Using LDA in GPAW, we look for the number of layers at which the minimum direct gap of HgI2 (P4_2/nmc) comes to 1.136 eV, with a tolerance of 0.030 eV. Before these calculations, we relax the crystal structures with r2SCAN+D3(BJ). Our runs are limited to the settings 1, 2, 3 and 5 layers.

The search starts at 1 layer, where the result is 1.816 eV. I start at one end of the range, and the result is too high. This leaves settings on one side only. With 2 layers, the value becomes 1.393 eV. The last step goes in the right direction but not far enough, so we move on to 3 layers. This gives 1.274 eV. Since the last step brings us closer without reaching the target, we go on to 5 layers, which gives 1.143 eV. This lies within the tolerance of the target, so the search ends after four runs.

Here are all the runs described above, listed from first to last:

```
layers,minimum direct gap (eV)
1,1.816
2,1.393
3,1.274
5,1.143
```